### Finding the pressure that gives CuAgS (Cmcm) a chosen density

We seek the pressure at which CuAgS (Cmcm) has a density of 8.738 g/cm³, to within 0.100 g/cm³, and we use LDA in VASP to find it. The setting must come from the list 0, 5, 10, 15 and 20 GPa, as these are the only values at which a run is possible.

We begin at 0 GPa and obtain 6.637 g/cm³. The value so far is too low. Since pressure raises the density, the next run moves to 5 GPa, which gives 7.283 g/cm³. Drawing a straight line through the last two results, we expect the target at about 16.3 GPa. The nearest setting we can use is 15 GPa, which yields 8.481 g/cm³. The previous step moves toward the target but stops short of it. A run further on, at 20 GPa, returns 8.755 g/cm³. The result is close enough to the target of 8.738 g/cm³, so no further run is needed.